We want to find the biaxial strain in the (001) plane that brings the mean nearest-neighbour distance of Ta3Al5 (Pmmm) to 2.782 Å, give or take 0.002 Å, using PBE in GPAW 26.7.0. Runs can be done at -2, -1, 0, +1 and +2 %, but not at any setting in between or beyond.

The search begins at 0 %, with a result of 2.775 Å. The current result is too low. Given that stretching a crystal usually moves its atoms apart, the setting +2 % is the sensible next step, and it yields 2.789 Å.

A linear estimate from the last two runs points to about +1.0 %. We use +1 %, the nearest setting we can run, and obtain 2.782 Å. That falls close enough to 2.782 Å, and the search is done.